Which of 11 crystals of space group C2/m has a minimum direct gap of 1.196 eV, to within 0.050 eV? The minimum direct gap is calculated with LDA in CP2K 2026.2, one candidate at a time. The structures had been relaxed beforehand with PBEsol. Below are the candidates and their already known mean atomic mass.

```json
[
  {"candidate": "YSc4InN6", "mean atomic mass (u)": 39.0},
  {"candidate": "Sc3InN4", "mean atomic mass (u)": 38.2},
  {"candidate": "Sc4AlInN6", "mean atomic mass (u)": 33.8},
  {"candidate": "Y2Sc2InN5", "mean atomic mass (u)": 45.3},
  {"candidate": "Pb7Te2S5", "mean atomic mass (u)": 133.3},
  {"candidate": "Ga5InN6", "mean atomic mass (u)": 45.6},
  {"candidate": "Sc2InN3", "mean atomic mass (u)": 41.1},
  {"candidate": "ScIn2Cu3O6", "mean atomic mass (u)": 46.8},
  {"candidate": "Pb5Te2Se3", "mean atomic mass (u)": 152.8},
  {"candidate": "ScAlCu2O4", "mean atomic mass (u)": 32.9},
  {"candidate": "AlGaInN3", "mean atomic mass (u)": 42.3}
]
```

Among crystals of space group C2/m, a higher mean atomic mass has mostly gone with a smaller minimum direct gap in earlier results. The search uses this as a guide, within crystals of space group C2/m.

The first candidate is AlGaInN3, with a minimum direct gap of 1.305 eV.

Since the value is too high, ScIn2Cu3O6 is chosen for its higher mean atomic mass of 46.8 u. Its result is 1.036 eV.

That is too low, so next comes a crystal with a lower mean atomic mass: Y2Sc2InN5, at 45.3 u. It gives 1.180 eV.

That settles it: Y2Sc2InN5, with 1.180 eV, meets the target.